For SiC (R3m), the biaxial strain in the (0001) plane is varied until the volume per atom equals 10.65 Å³ within 0.03 Å³. All runs use PET-OMat-S in UPET 0.3.1. The available settings are limited to -1.6, -0.8, 0, +0.8 and +1.6 %.

A first run at 0 % gives 10.48 Å³.

So far the result is too low. It is known that stretching a crystal usually gives it more volume. The next setting was therefore +1.6 %, which gave 10.79 Å³.

A straight line through the two latest results meets the target at about +0.88 %. The setting +0.8 % is taken as nearest and gives 10.64 Å³.

The target is reached within the tolerance, and the search is stopped.

For reference, the runs are tabulated below in the order in which they were made.

```
strain (%),volume per atom (Å³)
0,10.48
1.6,10.79
0.8,10.64
```